At what biaxial strain in the (100) plane does the volume per atom of ScCrMo2 (P2/m) come to 15.96 Å³, within 0.03 Å³? This is answered by calculations with MACE-MPA-0, carried out in MACE. Within this data set, results can only be looked up at -2, -1, 0, +1 and +2 %.

At 0 %, the first calculation gives 15.65 Å³.

So far the value is too low. It is known that stretching a crystal usually gives it more volume. This points to +1 % as the next setting, and the run there gives 15.80 Å³.

The last two runs define a straight line that meets the target at about +2.1 %. The nearest setting available is +2 %, where the calculation gives 15.95 Å³.

This is within the tolerance, and the search ends after three runs.